Here I looked for the biaxial strain in the (001) plane that gives Nb8As3P5 (Cm) a density of 7.13 g/cm³, allowing a deviation of 0.01 g/cm³. All runs used PBEsol in the unnamed plane-wave code. One thing to be aware of is that the setting cannot be varied freely. Runs are possible at 0, +1, +2 and +3 % and at no other values.

A first run at 0 % gives 7.22 g/cm³. The current result is too high, and stretching a crystal usually lowers its density. Putting those two together, the next setting to try was +2 %. It gave 7.06 g/cm³. A straight line through the last two runs reaches the target at about +1.1 %. The nearest setting available is +1 %, which gives 7.14 g/cm³. Since this is within the tolerance, the search is finished, with three runs in total.